## The mean nearest-neighbour distance of crystals that contain tin and the search for a specified value

The question addressed is which of 15 crystals that contain tin reaches a mean nearest-neighbour distance of 1.98 Å, within 0.04 Å. The mean nearest-neighbour distance is obtained candidate by candidate from r2SCAN calculations in VASP.

The mean atomic mass of each candidate is already known and is listed below.

```
candidate	structure	mean atomic mass (u)
Hf3SnO8	Pm-3m	65
Sn4TeS3	R-3m	87
Ba3HfSn2S9	Cmmm	74
InNi3Pd3Sn	Pmm2	91
Nb2VSnO8	Imm2	40
CdCu2SnS4	I-42m	61
CuAu2Sn3	C2/m	136
Cu3Au3Sn2	P-6m2	127
In5Ag4AuSn2	Cm	120
Si3Ge2Sn3	Cm	73
Ba3NbSn2O9	P-3m1	59
ZrFe2Sn	Heusler	80
ZrSiGeSnO8	Pmmm	37
SnC5	P3m1	30
Si5SnC6	Pm	28
```

Earlier results for crystals that contain tin show that those with a higher mean atomic mass mostly have a larger mean nearest-neighbour distance. This guides the choice of candidates.

The first candidate is SnC5, with a calculated mean nearest-neighbour distance of 1.67 Å. As the result falls short of the target, the next candidate should have a higher mean atomic mass. Ba3NbSn2O9, at 59 u, is chosen and yields 2.22 Å. According to a linear estimate based on the last two results, the target corresponds to a mean atomic mass of about 46 u. Nb2VSnO8, at 40 u, is the closest candidate remaining and gives 1.99 Å. It is thus the crystal that was sought, and the search ends here.